**Which crystal fits? A target electron affinity among films that contain cadmium**

This search covers 13 films that contain cadmium. The goal is an electron affinity of 3.457 eV, within 0.070 eV. Candidates are calculated one at a time with PBEsol in GPAW. These calculations start from structures relaxed with r2SCAN. We start from known values. The table shows the band gap of each candidate, taken from earlier calculations.

| candidate | crystal structure | film | band gap (eV) |
|---|---|---|---|
| Zn2CdS3(100) | Cmc2_1 | 11.9 Å | 2.15 |
| KCdSb(100) | P4/nmm | 9.6 Å | 0.30 |
| CdTiO3(10-11) | R-3 | 17.4 Å | 2.63 |
| Cd4TeSeS2(010) | Cm | 4.3 Å | 2.44 |
| ZnCdO2(11-20) | P3m1 | 8.4 Å | 0.72 |
| HgCdTe2(11-20) | R3m | 9.4 Å | 0.96 |
| ZnBeCdSe3(11-20) | P3m1 | 7.9 Å | 1.97 |
| CsCdBr3(10-10) | P6_3/mmc | 13.2 Å | 3.01 |
| Cd3SeS2(100) | Imm2 | 8.4 Å | 1.57 |
| Cd2TeSe(11-20) | P3m1 | 4.4 Å | 2.38 |
| Cd3TeSe2(10-10) | P6_3mc | 3.8 Å | 1.69 |
| MgCdHgTe3(010) | Imm2 | 9.2 Å | 1.32 |
| MgCd5SeS5(10-10) | P31m | 18.6 Å | 1.55 |

The choice is guided by earlier results for films that contain cadmium. In those, the band gap and the electron affinity mostly move in opposite directions. A larger band gap therefore points to a smaller electron affinity. We begin with ZnBeCdSe3(11-20), which gives 3.852 eV. Too high. We move to a larger band gap and choose Cd4TeSeS2(010) (2.44 eV). The result is 3.480 eV. The result is close enough to the target. This crystal is the answer.